**Selection of crystals that contain zinc by minimum direct gap**

Which of 13 crystals that contain zinc has a minimum direct gap of 0.873 eV, within 0.060 eV? The minimum direct gap is calculated for one candidate at a time with BLYP in Quantum ESPRESSO 7.5. The crystal structures were relaxed beforehand with PBEsol.

The candidates, with their known mean atomic mass:

| candidate | structure | mean atomic mass (u) |
|---|---|---|
| ZnSnO3 | R3c | 46.42 |
| LiZnPTe4 | I-4 | 87.67 |
| ZnTe | wurtzite | 96.49 |
| Ba2ZnTeO6 | Fm-3m | 56.36 |
| ZnCdTe2 | I-42d | 108.25 |
| ZnTeO4 | F-43m | 42.83 |
| ZnSe | wurtzite | 72.18 |
| ZnCdTe2 | P3m1 | 108.25 |
| ZnCdTe2 | R3m | 108.25 |
| ZnWO4 | F-43m | 52.20 |
| MgZn3Te4 | P-43m | 91.36 |
| ZnS | P6_3mc | 48.72 |
| Zn4TeSeS2 | P3m1 | 66.53 |

Among crystals that contain zinc, a higher mean atomic mass has mostly gone with a smaller minimum direct gap in earlier results. The choice of candidates follows this rule.

The first calculation, of MgZn3Te4, yields 1.395 eV.

To lower the result, ZnTe, with a higher mean atomic mass of 96.49 u, is calculated next: 1.219 eV.

The value is too high. ZnCdTe2 (I-42d) is calculated next, because its mean atomic mass of 108.25 u is higher. The result is 0.914 eV.

This crystal is therefore the one sought, and the search ends.